I wanted to find the biaxial strain in the (001) plane at which TiSiC2 (Cm) has a strain normal to the plane of 2.0 % (tolerance 0.2 %), so I ran the unnamed code with PBE at several settings. The settings available to me are -2.4, -1.2, +1.2 and +2.4 %, and nothing in between.

My first run, at +2.4 %, gave -1.7 %.

The last result was too low, and since a crystal that is stretched in a plane usually gets thinner across it, -1.2 % was the sensible next setting. That run gave 0.9 %.

The last two runs, joined by a straight line, point to about -2.7 %. I went with -2.4 %, the closest I could do, which gave 1.9 %.

This is close enough to 2.0 %, and the search ended with that run.